Here I determine, with PBE calculations in VASP, the biaxial strain in the (001) plane at which Al2GaAs2P (I-4m2) has a band gap of 1.09 eV within 0.02 eV. I can give results for 0, +1, +2 and +3 % only, since these are the settings at which runs are possible.

My first run is at 0 % and yields 1.30 eV. At the extreme setting used first, the computed value is too high. The remaining settings lie on a single side, and +1 % is taken next. It gives 1.23 eV. A straight line through the last two runs reaches the target at about +3.0 %. The nearest available setting is +3 %, which gives 0.95 eV. From a straight line through the last two points, the target should lie at about +2.0 %. The closest setting I can use is +2 %, and it gives 1.09 eV. This result is within the tolerance, which ends the search after four runs.